The biaxial strain in the (001) plane at which the mean nearest-neighbour distance of Ru2PS2Br (P2_1) reaches 2.2900 Å, within 0.0007 Å, is determined from calculations with PET-MAD-S 1.6 in UPET. Only the settings 0, +0.75, +1.5 and +2.25 % could be sampled in the runs.

A first run at 0 % gives 2.2800 Å. The last value was found to be too low. This points to the side of +0.75 %, because stretching a crystal usually moves its atoms apart, and a value of 2.2854 Å was obtained with that setting. The straight line through the two latest values crosses the target at roughly +1.39 %. Accordingly, +1.5 % is chosen as the nearest available setting, and 2.2902 Å is obtained. Since the deviation from 2.2900 Å is within the tolerance, this setting was accepted and the search was terminated after three runs.